### Screening crystals that contain zinc by their volume per atom

The task is to find, among 12 crystals that contain zinc, a crystal with a volume per atom of 28.82 Å³, give or take 0.70 Å³. Calculations with PBE, carried out in VASP 6.6.1, are made for one candidate after another. The mean atomic mass is already known for every candidate, and the table below lists it.

```
candidate,structure,mean atomic mass (u)
Mg3Zn2Be3S8,C2/m,30
VZnFeCo,P-43m,58
LaZn3Ni8,I4_1/amd,67
NbZn2,cubic Laves,75
ZnPb4Te3S2,Cm,134
Ti2ZnNi,P4/mmm,55
Zn4SnTe4Se,P4mm,97
Li4Zn3CdAs4,P-43m,53
Zn3Sn5SeS7,P3m1,68
ZnAg2SiSe4,C2,78
Ca3Zn6BiAs3P2,P31m,67
Ca11Zn4Fe2As12,C2/m,59
```

In earlier results for crystals that contain zinc, a higher mean atomic mass has mostly been accompanied by a larger volume per atom. We use this trend to decide which of the candidates to examine.

We start with Ti2ZnNi, for which the calculation gives 14.60 Å³. Being below the target, the result points toward a higher mean atomic mass, so we calculate Zn4SnTe4Se (97 u) and find 28.81 Å³. With that, the search is over, since this crystal matches the target within the tolerance after two runs.